Searching crystals of space group P3m1 for a target elastic constant C12

Using MACE-MPA-0+D3(BJ) in MACE 0.3.16, we calculated the elastic constant C12 for one candidate at a time in order to find which of 8 crystals of space group P3m1 reaches 57.1 GPa within 1.0 GPa. Earlier calculations provide the mean nearest-neighbour distance of each candidate. These are collected in the following table.

```
candidate,mean nearest-neighbour distance (Å)
YAlN2,1.99
Ga3In5S8,2.47
AlIn7Te2Se3S3,2.63
TiSnSe2S2,2.54
ZnCd2Te2S,2.64
Zr5SeS9,2.57
CeSO,2.46
WMo3TeS7,2.44
```

Earlier data for crystals of space group P3m1 suggest that the mean nearest-neighbour distance and the elastic constant C12 vary in opposite directions: where the mean nearest-neighbour distance is larger, the elastic constant C12 is mostly lower. The choice of candidates followed this pattern.

1. The search started with Ga3In5S8, yielding 25.1 GPa.
2. With the result below the target, the search moved to WMo3TeS7, whose mean nearest-neighbour distance is smaller at 2.44 Å, and obtained 56.5 GPa.

The target is met by WMo3TeS7, with a value of 56.5 GPa, after two runs.